At which biaxial strain in the (11-20) plane does the volume per atom of AlP (wurtzite) come to 20.212 Å³, within 0.040 Å³? This question is addressed by MACE-MPA-0+D3(BJ) calculations performed with MACE. The settings considered here are limited to -3.6, -2.4, -1.2 and 0 %.

The first calculation, at -2.4 %, gives 19.720 Å³. The present value is too low. Because stretching a crystal usually gives it more volume, the appropriate next setting is -1.2 %, and this yields 19.966 Å³. A linear estimate based on the last two runs places the target near 0.0 %. The closest setting available is 0 %, which yields 20.235 Å³. As this matches 20.212 Å³ within the tolerance, the procedure is complete after three runs.